# Pressure as a route to a target mean nearest-neighbour distance in SrCaSn2O6 (P4/mmm)

At what pressure does the mean nearest-neighbour distance of SrCaSn2O6 (P4/mmm) reach 2.1385 Å within 0.0020 Å? Runs with PET-OMAD-S in UPET 0.3.1 settle this. Calculations are available only at 0, 4, 8 and 12 GPa, so the answer must be chosen from these settings.

Starting at 4 GPa gives 2.1672 Å. Because pressure usually brings the atoms closer together, a value that is too high calls for a move to 8 GPa. That setting gives 2.1515 Å. A linear estimate from the last two results puts the target at about 11.3 GPa, so the run is made at 12 GPa, the closest setting available, and gives 2.1373 Å. With this result inside the tolerance, the search stops.